This record follows a search for the biaxial strain in the (0001) plane that brings the volume per atom of MgZnO2 (P3m1) to 11.38 Å³, within 0.02 Å³. All runs used LDA in VASP 6.6.1. Results can be looked up for the settings -2, -1, 0, +1 and +2 %, but not for any intermediate setting.

At 0 %, the first run gives 11.47 Å³.

The value so far is too high. Since stretching a crystal usually gives it more volume, the next run moves to -2 %, which gives 11.26 Å³.

Drawing a straight line through the last two results, we expect the target at about -0.9 %. The run at -1 %, the nearest setting we can use, gives 11.37 Å³.

Since this is within the tolerance, the search is complete.

The runs described so far are summarised below, in the order in which they were made.

| strain (%) | volume per atom (Å³) |
|---|---|
| 0 | 11.47 |
| -2 | 11.26 |
| -1 | 11.37 |